**Identifying a crystal with a target work function among films that contain silicon**

Which of 12 films that contain silicon has a work function of 4.052 eV, within 0.070 eV? We calculated the work function with LDA in SIESTA, one candidate at a time. Earlier calculations provide the mean nearest-neighbour distance for all candidates, as summarised below.

```
candidate         crystal structure                     film  mean nearest-neighbour distance (Å)
ZrNiSi2(010)                 Pmn2_1                    5.7 Å                                2.399
Ni3PtSi4(001)                     –  11 Å, Pt at the surface                                2.269
Zn2GaNi4Si(110)                   –   8 Å, Si at the surface                                2.380
BaSi(001)                      Cmcm                   16.4 Å                                2.863
TiSi2(001)                     Fddd                    8.6 Å                                2.488
SiC(10-10)                NiAs type                   12.4 Å                                1.993
Hf3NiPd3Si2(001)                  –  11 Å, Ni at the surface                                2.472
Zr9Si4As2(100)                    –  11 Å, As at the surface                                2.653
FeSi2(110)                 fluorite                    5.7 Å                                2.269
Zr2NiSi(001)                      –   8 Å, Si at the surface                                2.517
Hf3Pd3Si2Pb(001)                  –  11 Å, Pb at the surface                                2.549
Co2SiGe(100)                   P2_1                    8.9 Å                                2.298
```

Earlier results for films that contain silicon show that those with a larger mean nearest-neighbour distance mostly have a smaller work function. This trend was used to guide the choice among the candidates.

The search started with Zr2NiSi(001), whose work function comes out as 4.144 eV.

The value lies above the target. The next candidate, Hf3Pd3Si2Pb(001), has a larger mean nearest-neighbour distance of 2.549 Å and gives 4.032 eV.

As this value matches the target within the tolerance, the search ends with this crystal, after two runs in total.